**Selection of a crystal by maximum zone-centre phonon frequency without LO shift from crystals that contain cadmium**

To find which of 10 crystals that contain cadmium reaches a maximum zone-centre phonon frequency without LO shift of 172.83 cm⁻¹ to within 10.00 cm⁻¹, candidates were calculated in turn using PET-OMAD-S as implemented in UPET 0.3.1.

The table below gives the known mean atomic mass of every candidate.

```
candidate    structure  mean atomic mass (u)
CdSnO3             R-3                    56
CdPt2Sn          P-6m2                   155
CdSnSe2           R-3m                    97
LiGaCdPt         F-43m                    96
Zn2Cd2TeSe3         Pm                    90
CdHg2Se3            Cm                   125
Cd2TeSe           P3m1                   108
Mg4CdS5            R3m                    37
Sr2InTlCd4        R-3m                   118
ZnBeCdTe3         P3m1                    95
```

For crystals that contain cadmium, earlier calculations indicate that the maximum zone-centre phonon frequency without LO shift is mostly lower where the mean atomic mass is higher. The search made use of this. Starting with CdSnO3, the calculation gives a maximum zone-centre phonon frequency without LO shift of 588.21 cm⁻¹. Too high a value calls for a higher mean atomic mass, so CdPt2Sn, with 155 u, follows and gives 166.73 cm⁻¹. Its result meets the target of 172.83 cm⁻¹ within the tolerance, which identifies it as the crystal sought.